## Looking through crystals of four elements for a target value of formation energy

Goal: among 13 crystals of four elements, find one with a formation energy of −3.155 eV/atom (tolerance 0.100 eV/atom). Each candidate is calculated separately in GPAW at the r2SCAN level.

Listed below is the mean atomic mass of every candidate, known in advance.

```
candidate,structure,mean atomic mass (u)
VW3Si7Ge,Cm,73
BaAl2SnO6,P4/mmm,41
Mg4ScAlO7,P6_3/mmc,22
GeSnPbC,P3m1,103
Cs2InAgCl6,Fm-3m,70
Y2MgAu2Sn,P3m1,119
Cd4TeSe2S,Cm,96
ZrTiW2Si4,Pmm2,77
ZrSnPb2Se6,Cm,110
Na12Zn2SeS7,P3m1,32
Nb3W3C2N4,Cm,76
Ni3CuAg2Sn2,Pmm2,87
BaScGeF,P4/nmm,68
```

For crystals of four elements, earlier results link a higher mean atomic mass with a higher formation energy in most cases. Candidates are picked with this in mind.

Starting with BaScGeF, the formation energy comes out at −2.041 eV/atom. The result is above target. Next comes BaAl2SnO6, whose mean atomic mass is lower at 41 u, and it gives −2.398 eV/atom. To bring the value down, Mg4ScAlO7 is chosen (mean atomic mass 22 u, lower). Result: −3.133 eV/atom. It meets the target of −3.155 eV/atom. This is the crystal sought.